**Which biaxial strain in the (0001) plane gives AlGaInP3 (P3m1) the wanted effective electron mass**

For AlGaInP3 (P3m1), the biaxial strain in the (0001) plane is varied until the effective electron mass reaches 0.123 mₑ, within 0.002 mₑ. Each value comes from PBEsol in VASP. Runs are restricted to -2, 0, +1 and +2 %, and no other settings can be requested.

A first run at 0 % yields 0.126 mₑ.
That is too high, and one run does not show which way to go, so a second run is made at +1 %. It gives 0.122 mₑ.
This is within the tolerance, so the search ends.
Between the runs, exactly 0.123 mₑ corresponds to about +0.75 %.